### Matching a target formation energy within crystals that contain lead

A crystal is sought among 13 crystals that contain lead whose formation energy lies within 0.0700 eV/atom of −0.5703 eV/atom. The candidates are calculated in turn with PBE, run in Quantum ESPRESSO 7.5. Earlier calculations give the following values of volume per atom for the candidates.

```
candidate  structure  volume per atom (Å³)
HfPbS3          Pnma                24.997
PbSb          P4/mmm                32.157
SrSn2PbO6       Pmm2                14.170
Pb5Te2Se3       C2/m                32.034
BaRu2PbO6     P4/mmm                12.962
KPb2PCl2       P-6m2                29.875
Na2PbO2         C2/c                20.397
Pb6SeS5         C2/m                27.527
GeSn2Pb3        P3m1                38.196
WPb3S6         Fm-3m                26.346
Pt6PbSb       P4/mmm                17.286
CsKPbH6O6         R3                12.730
Ba2SnPbO6     P4/mmm                15.621
```

Among crystals that contain lead, earlier results show a common trend: the larger the volume per atom, the higher the formation energy, in most cases. This trend directs the search.

First, BaRu2PbO6 is calculated, with a formation energy of −1.3240 eV/atom.

A candidate with a larger volume per atom should bring the value up. The next one is Na2PbO2, whose volume per atom is 20.397 Å³, and it gives −1.1716 eV/atom.

This is too low, so a crystal with a larger volume per atom is taken next: Pb6SeS5, with 27.527 Å³. It gives −0.5565 eV/atom.

Its result lies within the tolerance, so this is the crystal that was looked for.